Here the task is to find the biaxial strain in the (100) plane that brings the band gap of CoSO4 (Cmcm) to 1.58 eV, with a tolerance of 0.01 eV. The runs are done with r2SCAN in VASP 6.6.1. Keep in mind that the only settings I am able to compute are -2.4, -1.2, 0, +1.2 and +2.4 %.

My first calculation is at -2.4 %. It gives 1.46 eV. Since the first run sat at the edge of the range and fell short, I can only move in one direction. I take -1.2 % and obtain 1.54 eV.

The value moved towards the target without reaching it, so I go further, to +1.2 %. It gives 1.58 eV. This is near enough to 1.58 eV, and the search is finished.